Target: an estimated Vickers hardness of 5.5 GPa, within 0.2 GPa. Candidates: 9 crystals of three elements. Method: CHGNet 0.3.0 in the chgnet package, one calculation at a time. Earlier calculations give the bulk modulus of each candidate:

| candidate | structure | bulk modulus (GPa) |
|---|---|---|
| GaAlSb2 | P-4m2 | 42.45 |
| GaInAs2 | P3m1 | 42.73 |
| GaIn3N4 | R3m | 107.31 |
| GaInN2 | Pmn2_1 | 135.23 |
| GaAlAs2 | P-4m2 | 51.95 |
| GaInN2 | P3m1 | 126.64 |
| InAlSb2 | P3m1 | 30.34 |
| Si3GeC4 | P-43m | 171.77 |
| Ga4Sb3As | P-43m | 34.89 |

In crystals of three elements, the estimated Vickers hardness is mostly higher where the bulk modulus is higher. Earlier results show this, and we use it to choose.

The first candidate is Si3GeC4. Its estimated Vickers hardness comes out at 7.5 GPa. Since the result is too high, the next candidate has a lower bulk modulus. This is GaIn3N4, with 107.31 GPa. Its result: 4.1 GPa. Draw a straight line through the last two results. The target falls at a bulk modulus of roughly 133.85 GPa. Next: GaInN2 (Pmn2_1), with 135.23 GPa. It gives 6.5 GPa. A straight line through the last two results puts the target at a bulk modulus of about 123.60 GPa. Of the candidates left, GaInN2 (P3m1) comes nearest, at 126.64 GPa. It gives 6.1 GPa. The search ends without a match. The results so far and the search rule place the wanted bulk modulus between 107.31 GPa and 126.64 GPa. No untried candidate has a bulk modulus in that range. The closest result was that of GaInN2 (P3m1), at 6.1 GPa.